**Adjusting share of Mg replaced by Cd to reach a chosen density in MgSe (zinc blende)**

I wanted to find the share of Mg replaced by Cd at which the density of MgSe (zinc blende) reaches 4.63 g/cm³, within 0.09 g/cm³, using LDA calculations in Quantum ESPRESSO. Only the settings 0, 25, 50 and 75 % are open to me for calculations.

Starting point: 25 %, result 4.04 g/cm³.

The value is below the target. To find the direction, I tried 0 %, which gave 3.39 g/cm³.

A straight line through the last two runs reaches the target at about 48 %. The nearest available setting is 50 %, which gave 4.66 g/cm³.

The result lies within the tolerance of the target, so no further runs are needed.

For reference, I collect every run from this section below, in the order they were carried out.

| share replaced (%) | density (g/cm³) |
|---|---|
| 25 | 4.04 |
| 0 | 3.39 |
| 50 | 4.66 |